### Matching a target basal-plane Drude plasma energy within crystals that contain nickel

The question is which of 9 crystals that contain nickel reaches a basal-plane Drude plasma energy of 6.10 eV within 0.10 eV. Each candidate gets its own r2SCAN+rVV10 calculation in the unnamed plane-wave code.

The volume per atom of each candidate is known from earlier calculations:

| candidate | structure | volume per atom (Å³) |
|---|---|---|
| AlNi2Cu | P4/mmm | 11.11 |
| Al3Ni2Rh | P-3m1 | 12.26 |
| Al3NiRhRu | P4mm | 12.70 |
| Al3Ni2Ag | P4/mmm | 13.08 |
| Al3NiPtRu | P4mm | 13.04 |
| Al3NiIrRu | P4mm | 12.75 |
| NiAuSn2 | P-3m1 | 19.26 |
| InNi3 | I4/mmm | 12.45 |
| Al3CoNi2 | P-3m1 | 11.53 |

The choice is guided by earlier results for crystals that contain nickel, where a larger volume per atom has mostly come with a higher basal-plane Drude plasma energy.

The first run, on AlNi2Cu, gives 3.48 eV.

That is too low, so I take a crystal with a larger volume per atom: Al3NiPtRu, with 13.04 Å³. It gives 6.06 eV.

This crystal meets the target within the tolerance, and I stopped after two runs.